Calculations with PBEsol, performed in Quantum ESPRESSO 7.5, are used to determine the strain along [0001] under uniaxial stress at which the Young's modulus of ScAl2N3 (P3m1) equals 153.74 GPa to within 0.70 GPa. Calculations are available only at the following settings: 0, +1, +2 and +3 %.

A first calculation is made at +3 % and returns 149.54 GPa. The first run used the extreme setting, and the value it gave is too low. Only settings on one side of the range remain, so +2 % is tried next. It gives 153.90 GPa. This is within the tolerance around the target, and no further runs are needed. The search required two runs in total. Exactly 153.74 GPa would, by interpolation between the runs, correspond to a setting of about +2.04 %.